For In2SeS (R3m), we look for the share of S replaced by Te at which the volume per atom equals 27.642 Å³ within 0.200 Å³. Each run uses PET-OMat-S+D3(BJ) in UPET. Our calculations admit no settings other than 0, 33.3, 66.7 and 100 %.

A first calculation at 66.7 % returns 30.909 Å³. The result lies above the target. Since a single run does not show the direction, we try 33.3 % next and obtain 29.387 Å³. The last step goes the right way but not far enough, so we move on to 0 %. It gives 27.699 Å³. The value falls within the tolerance, which concludes the search.